# Screening crystals that contain magnesium for a target formation energy

The goal is a formation energy of -0.9262 eV/atom, to within 0.1000 eV/atom, among 13 crystals that contain magnesium. Candidates are calculated one after another with PBEsol in Quantum ESPRESSO 7.5.

The candidates and their mean nearest-neighbour distances, as obtained in earlier calculations:

```
candidate,structure,mean nearest-neighbour distance (Å)
MgSiO3,R-3c,1.69
CaMgO2,R-3m,2.22
Mg2SeS,R3m,2.48
Mg3ZnCd2O6,Pm,2.01
MgHg2O3,P3m1,2.07
Mg3CdF8,C2/m,2.01
LiMg5O3F5,R3m,1.99
Mg6Te5Se,Cm,2.70
MgZnSe2,R-3m,2.66
Mg2Hg4Te3Se3,P3m1,2.68
MgSnN2,R-3m,2.23
Mg3TeSeS,P3m1,2.54
Mg2SiO4,Pnma,1.76
```

Guide for the choice: in earlier results for crystals that contain magnesium, the formation energy was mostly higher where the mean nearest-neighbour distance was larger.

Mg3ZnCd2O6 comes first and gives -1.8811 eV/atom. The value falls short of the target, so the next candidate has a larger mean nearest-neighbour distance. CaMgO2, at 2.22 Å, gives -2.8498 eV/atom. With CaMgO2 the result moved the wrong way, which shows that the mean nearest-neighbour distance does not account for everything. Since that is too low, Mg6Te5Se, with a larger mean nearest-neighbour distance of 2.70 Å, is next. Result: -0.8795 eV/atom. That is the crystal sought. Search complete after three runs.